A crystal with a minimum direct gap of 5.07 eV, within 0.20 eV, is sought among 12 crystals that contain magnesium. One candidate at a time is calculated with r2SCAN+D3(BJ) in VASP 6.6.1. All crystal structures had previously been relaxed using PBE.

For all candidates, the mean atomic mass is known in advance, as listed below.

| candidate | structure | mean atomic mass (u) |
|---|---|---|
| MgZn3Cd2O6 | Cm | 45.10 |
| MgH2 | rutile | 8.77 |
| MgSiO3 | C2/m | 20.08 |
| Mg2Cd2HgSe5 | P3m1 | 86.89 |
| Mg6HgTe7 | R3m | 88.54 |
| MgCd4Se5 | R3m | 86.88 |
| MgSiO3 | Pnma | 20.08 |
| MgGeO3 | C2/m | 28.99 |
| MgGeO3 | C2/c | 28.99 |
| MgZn4S5 | R3m | 44.61 |
| MgTe | wurtzite | 75.95 |
| MgO | P6_3/mmc | 20.15 |

Among crystals that contain magnesium, a higher mean atomic mass mostly goes with a smaller minimum direct gap. This is known from earlier results. We use it to choose the next candidate.

For MgZn4S5, the first candidate, the minimum direct gap is 2.69 eV.

Since the value is too low, MgH2 is taken next for its lower mean atomic mass of 8.77 u. The result is 5.20 eV.

This crystal is the one that was sought. Its value matches the target of 5.07 eV within the tolerance.